## Strain along [010] under uniaxial stress needed for a target mean nearest-neighbour distance in Ti8CN3 (P2/m)

The question is which strain along [010] under uniaxial stress brings the mean nearest-neighbour distance of Ti8CN3 (P2/m) to 2.0695 Å, within 0.0009 Å. It is answered with r2SCAN in VASP. The data set covers 0, +1.5, +3 and +4.5 % and no other settings.

The search begins at 0 %, with a result of 2.0790 Å. The first result, from an end setting, was too high. Settings on one side are all that is left. We try +1.5 % next. The result is 2.0756 Å.

A straight line through the last two runs reaches the target at about +4.2 %. The nearest available setting is +4.5 %. It gives 2.0613 Å. A linear estimate from the last two runs gives about +2.8 %. We run at the nearest setting, +3 %, and get 2.0689 Å. This is within the tolerance. The search ends here.